Selecting from films that contain tellurium by electron affinity

Target: an electron affinity of 3.3 eV within 0.1 eV, among 10 films that contain tellurium. Each candidate is calculated in turn with HSE06@PBE in GPAW 26.7.0. Crystal structures relaxed with r2SCAN before these calculations.

Each candidate's band gap is already known from earlier calculations:

| candidate | crystal structure | film | band gap (eV) |
|---|---|---|---|
| Ge2TeSe(010) | Cm | 6.1 Å | 1.2 |
| MgPb2Te2Se(110) | I4mm | 9.4 Å | 1.2 |
| YTeCl(11-20) | P6_3mc | 8.5 Å | 2.8 |
| Cd3TeSe2(10-10) | P6_3mc | 7.6 Å | 1.8 |
| ZnCdHgTe3(100) | Imm2 | 6.7 Å | 1.8 |
| MgPbTeSe(11-20) | R3m | 8.5 Å | 2.1 |
| MgZnTe2(11-20) | P3m1 | 4.4 Å | 3.6 |
| Sn3TeSe2(11-20) | P-3m1 | 8.7 Å | 1.1 |
| BaSrTe2(001) | – | 13 Å, Ba at the surface | 2.3 |
| Sn2TeSe(11-20) | R-3m | 8.7 Å | 1.1 |

In earlier results for films that contain tellurium, band gaps and electron affinities mostly move in opposite directions: a larger band gap usually means a smaller electron affinity. This guides the choice. First candidate: ZnCdHgTe3(100), 3.7 eV. The value is above the target, so the next candidate has a larger band gap. This is BaSrTe2(001) (2.3 eV), which gives 2.2 eV. Since the target is undershot, the next candidate is MgPbTeSe(11-20), whose band gap is smaller at 2.1 eV, and it returns 3.3 eV. This crystal is the one looked for, and the search ends here.